### Density of W2MoSi6 (C222) as a function of strain along [100] under uniaxial stress

We determine, with PBEsol in VASP, the strain along [100] under uniaxial stress at which W2MoSi6 (C222) attains a density of 8.685 g/cm³ to within 0.008 g/cm³. Calculations are available only at -1.5, -0.75, 0, +0.75 and +1.5 %.

The run at 0 % returns 8.771 g/cm³. Because stretching a crystal usually lowers its density, a value that is too high points to +0.75 %. It gives 8.731 g/cm³.

From a straight line through the last two points, the target lies near +1.61 %. The run at +1.5 %, closest to it, yields 8.690 g/cm³. This is within tolerance, and the search ends.